At which strain along [010] under uniaxial stress does the volume per atom of IrWO5 (Amm2) come to 13.18 Å³, within 0.02 Å³? This was determined from PET-MAD-S 1.6 calculations in UPET 0.3.1. It should be kept in mind that calculations are possible at -2, -1, 0, +1 and +2 % and at no other settings.

At +1 %, a value of 13.08 Å³ is obtained. The value so far is too low. Since stretching a crystal usually gives it more volume, the next run uses +2 %, which gives 13.17 Å³. The result is close enough to the target of 13.18 Å³, and two runs were needed in total.